For Al3NiPt (P3m1), the pressure is adjusted until the mean nearest-neighbour distance comes to 2.419 Å, within 0.003 Å. The mean nearest-neighbour distance is calculated with r2SCAN in VASP. Runs are available only at 0, 4, 8, 12 and 16 GPa.

The first setting is 8 GPa. It gives 2.429 Å. So far the result is too high. Because pressure usually brings the atoms closer together, the search moved to 12 GPa. That run gave 2.412 Å. No available setting reaches 2.419 Å within the tolerance. The bracketing neighbours are 8 GPa and 12 GPa. The closest result is 2.412 Å, from 12 GPa. A straight line through both results crosses the target at roughly 10.4 GPa.